This page records a search among 9 films with (11-20) faces for a maximum atomic spin moment of 4.72 μB, with a tolerance of 0.20 μB. Each candidate is calculated in turn with LDA in CP2K. The geometries used here come from an earlier relaxation with PBEsol. Earlier calculations give the following densities of states near the Fermi level for the candidates.

| candidate | crystal structure | film | DOS within 0.2 eV of the Fermi level (states/eV per atom) |
|---|---|---|---|
| CrMo3C2N2(11-20) | P-3m1 | 4.2 Å | 0.75 |
| Ti3V10Mo2C10(11-20) | – | 7 Å, Mo at the surface | 0.77 |
| Zr2Ti3V10C10(11-20) | – | 7 Å, Zr at the surface | 0.77 |
| CrB2(11-20) | P6/mmm | 7.4 Å | 0.61 |
| ZnCrTe2(11-20) | R-3m | 3.9 Å | 0.42 |
| CoCu2Ag(11-20) | P3m1 | 3.9 Å | 0.67 |
| Fe3Ge2(11-20) | P-6m2 | 3.9 Å | 1.06 |
| MnCdSeS(11-20) | R3m | 7.6 Å | 0.17 |
| ZrCrCN(11-20) | P3m1 | 9.1 Å | 0.75 |

For films with (11-20) faces, previous results suggest that the maximum atomic spin moment is usually smaller when the density of states near the Fermi level is higher. This steers the search. We start with ZrCrCN(11-20), which gives 0.00 μB. This is below the target, so we move to a crystal with a lower density of states near the Fermi level, namely MnCdSeS(11-20) (0.17 states/eV per atom), which gives 4.62 μB. That matches the target of 4.72 μB, and the search stops after two runs.